This entry tracks a search over share of F replaced by H for NaF (rock salt). The target is a volume per atom of 13.03 Å³ within 0.06 Å³, and each run uses PW91 in GPAW. Of all possible settings, only 0, 25, 50, 75 and 100 % can be used in a run.

Starting point 0 % yields 12.77 Å³. Undershoot on run one, taken at the limit of the settings. Moving inward to 50 %, the value is 13.28 Å³. Fitting a straight line to the last pair of runs points to about 25 %. At 25 %, the nearest setting on offer, the result is 13.00 Å³. This meets the tolerance. Search finished.